This search looks for a maximum zone-centre phonon frequency without LO shift of 845.41 cm⁻¹, within 20.00 cm⁻¹, among 10 crystals of space group Cmmm, calculating one candidate at a time with PBE in the unnamed code. The table lists the volume per atom for each candidate, taken from earlier calculations.

```
candidate   volume per atom (Å³)
TiNbAl6                     16.0
NbW                         16.9
Ba2SrSn3O9                  14.3
NbWO4                       11.6
Nb2Se5                      29.9
SnSiO4                      10.2
Si2GeSnO8                    9.5
MgZnO2                      12.8
TiWO4                       11.0
CaZr2PbO6                   14.0
```

The choice draws on earlier results for crystals of space group Cmmm: there, a larger volume per atom usually comes with a lower maximum zone-centre phonon frequency without LO shift. Candidate one is SnSiO4, at 801.81 cm⁻¹. Too low, so the search moves to a smaller volume per atom and takes Si2GeSnO8 (9.5 Å³), which yields 835.06 cm⁻¹. This crystal is the one sought, and the search ends.